Using SIESTA with PBEsol+D3, a series of runs for GaAlP2 (P3m1) was made to locate the biaxial strain in the (0001) plane that gives a strain normal to the plane of 0.4 % to within 0.1 %. Runs are restricted to -2, -1, +1 and +2 %.

A value of 0.9 % is obtained in the first run, at -2 %. It is known that a crystal that is stretched in a plane usually gets thinner across it. With the current value too high, +1 % is chosen next and yields -0.4 %. From a straight line through the two most recent results, the target should be met at roughly -0.8 %. At -1 %, the nearest available setting, the result is 0.4 %. Since this is within the tolerance, no further runs are needed, and the search is complete after three runs.